The aim here is to find the biaxial strain in the (0001) plane at which the mean nearest-neighbour distance of TaMoS4 (P-6m2) equals 2.424 Å to within 0.002 Å. The calculations use PBE+D3(BJ) as implemented in GPAW. Calculations are available only at -1.5, 0, +1.5 and +3 %.

A first calculation at +3 % yields 2.458 Å. It is known that stretching a crystal usually moves its atoms apart. Given a result that is too high, the search continued with +1.5 %, which gave 2.445 Å. A linear estimate from the last two runs places the target near -0.9 %. The closest setting that can be used is -1.5 %, and it yields 2.423 Å. The target of 2.424 Å is met at -1.5 %, where the value is 2.423 Å. The search required three runs.